The task is to determine the biaxial strain in the (100) plane that brings the density of Sc3Ta3Cd2 (P-4m2) to 9.268 g/cm³ ± 0.010 g/cm³, by calculations with PBE in VASP 6.6.1. No setting other than -1, 0, +1 and +2 % is available for a run.

Starting at +2 %, the calculation returns 9.114 g/cm³.

The value so far is too low. Since stretching a crystal usually lowers its density, the next setting is 0 %. It gives 9.274 g/cm³. With the target at 9.268 g/cm³, the result falls within the tolerance. The search therefore stops.